### Screening crystals that contain germanium for their effective hole mass

Which of 12 crystals that contain germanium has an effective hole mass of 1.4 mₑ, within 0.1 mₑ? To find out, the effective hole mass is calculated with PBE in the unnamed plane-wave code for one candidate at a time. As a starting point, earlier calculations supply the band gap of each candidate, summarised below.

\begin{tabular}{lrr}
\hline
candidate & structure & band gap (eV) \\
\hline
SiGe2SnO8 & P1 & 3.0 \\
GeSnF4 & C222\_1 & 3.6 \\
GeSnO3 & R32 & 0.7 \\
ZnGeAsP & I2\_12\_12\_1 & 0.6 \\
MgZn2Ge3O6 & P3m1 & 0.5 \\
Mg2SiGeO6 & R3 & 4.4 \\
Ge4TeSe3 & R3m & 0.3 \\
CaMgGe & half-Heusler & 0.7 \\
Zr3GeO8 & P2/m & 2.3 \\
GeSnC14 & P-4m2 & 1.7 \\
Al4Ga4SiGe3O20 & P1 & 3.1 \\
In2SiGeO7 & Imma & 1.3 \\
\hline
\end{tabular}

For crystals that contain germanium, earlier results indicate that the effective hole mass is mostly larger where the band gap is larger. The choice of candidates follows this trend.

1. For Mg2SiGeO6, the first candidate, the calculation yields 2.3 mₑ.
2. Too high. Following the rule of thumb, we move to a smaller band gap and calculate GeSnF4 (3.6 eV), which gives 1.5 mₑ.

The result agrees with the target within the tolerance, so the search ends with this crystal.